Using optB88-vdW in SIESTA, we calculate the density of 12 crystals of two elements one after another until one reaches 5.4 g/cm³ within 0.2 g/cm³. The table collects the mean atomic mass of the candidates, which we know before starting.

| candidate | structure | mean atomic mass (u) |
|---|---|---|
| NbN | rock salt | 53.46 |
| MnPt3 | Cu3Au type | 160.04 |
| MgO | rock salt | 20.15 |
| VMo | CsCl type | 73.45 |
| AlN | wurtzite | 20.49 |
| MgS | wurtzite | 28.18 |
| AlSe | R3m | 52.98 |
| PbTe | NiAs type | 167.40 |
| HfTe2 | Pa-3 | 144.56 |
| Ti2Co | antifluorite | 51.56 |
| SnC | wurtzite | 65.36 |
| InN | zinc blende | 64.41 |

We rely on earlier results for crystals of two elements, in which a higher mean atomic mass mostly accompanies a higher density, to select among the candidates.

Starting with InN, we find a density of 6.5 g/cm³. This is too high, so we turn to a crystal with a lower mean atomic mass: Ti2Co, with 51.56 u, gives 5.3 g/cm³. This crystal therefore matches the target of 5.4 g/cm³, and the search stops after two runs.